**Determination of the biaxial strain in the (100) plane at which HfNb3N4 (Imm2) attains a target density**

The aim was to find the biaxial strain in the (100) plane for which the density of HfNb3N4 (Imm2) equals 9.35 g/cm³ to within 0.02 g/cm³. To this end, PET-OMat-S calculations were run with UPET 0.3.1. Only the settings 0, +1, +2 and +3 % can be used for the runs.

At +1 %, a value of 9.48 g/cm³ was obtained in the first run.

So far the result is too high. It is known that stretching a crystal usually lowers its density. Accordingly, +2 % is chosen as the next setting, and 9.35 g/cm³ is obtained.

This lies within the tolerance, and the search is ended.